For Ti3Ga (P6_3/mmc), the aim is to find the strain along [11-20] under uniaxial stress at which the mean nearest-neighbour distance becomes 2.7449 Å, within 0.0010 Å. This was done with AM05, using VASP. I should say that runs are possible at -1.5, -0.75, 0, +0.75 and +1.5 % and at nothing in between.

The first run was at 0 %, with a result of 2.7577 Å.

The value so far is too high. Since stretching a crystal usually moves its atoms apart, the next setting belongs on the side that corrects this, so I tried -1.5 %, which gives 2.7445 Å.

This result is close enough to 2.7449 Å, so no further runs are needed. The search took two runs in total.